## Films that contain oxygen screened for a prescribed ionisation energy

Among 10 films that contain oxygen, the one with an ionisation energy of 5.19 eV, within 0.09 eV, is sought. The ionisation energy is calculated with r2SCAN in the unnamed plane-wave code for one candidate at a time. The mean nearest-neighbour distance of each candidate, known from earlier calculations, is listed below.

| candidate | crystal structure | film | mean nearest-neighbour distance (Å) |
|---|---|---|---|
| RbReO4(001) | I4_1/a | 16.2 Å | 1.927 |
| AmRbO2F2(11-20) | R-3m | 4.2 Å | 2.147 |
| SiO2(10-11) | – | 14 Å, O at the surface | 1.586 |
| Mg2ZnCdO4(11-20) | P3m1 | 8.3 Å | 1.953 |
| Li3AlGa2O6(010) | Cm | 4.6 Å | 1.763 |
| Si6SeO11(10-11) | – | 14 Å, Se at the surface | 1.662 |
| ThZrTiO6(010) | Cm | 7.8 Å | 1.954 |
| Si6SO11(10-11) | – | 14 Å, S at the surface | 1.632 |
| SrSnO3(001) | Pnma | 5.7 Å | 2.079 |
| SnO2(101) | rutile | 13.3 Å | 2.033 |

Among films that contain oxygen, earlier results show that the ionisation energy is mostly lower where the mean nearest-neighbour distance is larger. The candidates are chosen with this in mind.

The search starts with AmRbO2F2(11-20), which gives 4.11 eV. This result is below the target, so a crystal with a smaller mean nearest-neighbour distance is taken next: Mg2ZnCdO4(11-20), whose mean nearest-neighbour distance is 1.953 Å. It gives 5.70 eV. From the last two results, a linear estimate points to a mean nearest-neighbour distance of roughly 2.015 Å. Among those left, SnO2(101) is closest with 2.033 Å. It returns 7.49 eV. Contrary to expectation, SnO2(101) gives a value further from the target. This indicates that the mean nearest-neighbour distance is not all that counts, and further candidates are considered. A larger mean nearest-neighbour distance is sought in the next candidate because the last result lies above the target. This leads to SrSnO3(001), with 2.079 Å, which gives 5.22 eV. With this result inside the tolerance, the crystal is identified as the one sought, after four runs.